Si3Ge3N8 (Pm): adjusting biaxial strain in the (001) plane to obtain a required minimum direct gap

The aim is to find the biaxial strain in the (001) plane at which Si3Ge3N8 (Pm) attains a minimum direct gap of 3.115 eV (tolerance 0.010 eV). Calculations with PBE in GPAW are used to answer this. Only the settings -0.5, 0, +0.5 and +1 % are accessible to the calculations.

The search begins at +0.5 %, which gives 3.138 eV. This is too high. As a single run does not show which direction to take, a second run is made at +1 %. It gives 3.089 eV. Between +0.5 % and +1 %, two neighbouring settings, the result passes through the target of 3.115 eV. Neither setting, however, gives a value within the tolerance, so the search finds no match. The nearest value is 3.138 eV, obtained with +0.5 %. Interpolating linearly gives an estimate of about +0.73 % for the target.